# A search over thickness of a film with (110) faces for a given mean nearest-neighbour distance in Mg2C (antifluorite)

For Mg2C (antifluorite), we look for the thickness of a film with (110) faces that brings the mean nearest-neighbour distance to 2.3040 Å, allowing a tolerance of 0.0040 Å. Each run is a calculation with r2SCAN in the unnamed code. It is worth stating the constraint explicitly: the only settings available for runs are 3.8, 7.7, 11.5 and 15.3 Å.

We begin at 11.5 Å and obtain 2.2887 Å. The value is below the target. With a single point the direction is not yet known, so a second run follows at 15.3 Å. It gives 2.3024 Å. This is within the tolerance, and the search is complete after two runs.